**Matching a given bulk modulus among crystals that contain tellurium**

Calculations with PBEsol in the unnamed plane-wave code are used to identify, among 14 crystals that contain tellurium, a crystal with a bulk modulus of 47.2 GPa, within 2.0 GPa. Candidates are taken one at a time. The volume per atom of each candidate, known from earlier calculations, is listed in the following table.

| candidate | volume per atom (Å³) |
|---|---|
| CdCu2PbTeS3 (Cm) | 23.5 |
| RbBiTe2 (P6_3/mmc) | 37.7 |
| In2SnTe (I-42d) | 35.9 |
| Pb6Te2Se3S (P3m1) | 29.5 |
| Sn3TeSe2 (C2/c) | 27.8 |
| InTe (rock salt) | 29.2 |
| Cd3Hg3Te3Se2S (Cm) | 30.8 |
| Ag6TeO6 (R-3) | 14.1 |
| PdPt3TeO3 (Pm) | 15.5 |
| Na3VTe4 (P-43m) | 52.8 |
| AlGaCu2Te4 (I-4) | 26.8 |
| Li2YSbTe3Se (Pm) | 26.3 |
| Zn2AlCuTe4 (I-42m) | 27.4 |
| In2TeS (Pmn2_1) | 27.4 |

For crystals that contain tellurium, a larger volume per atom has in earlier results usually been accompanied by a lower bulk modulus. The next candidate was selected accordingly. The search begins with Zn2AlCuTe4, which gives 53.9 GPa. The result lies above the target, so Pb6Te2Se3S, whose volume per atom is larger at 29.5 Å³, is calculated next. It yields 51.3 GPa. To lower the result, a candidate with a larger volume per atom is selected: Cd3Hg3Te3Se2S (30.8 Å³), giving 46.1 GPa. As the result lies within the tolerance, the search ended with this crystal.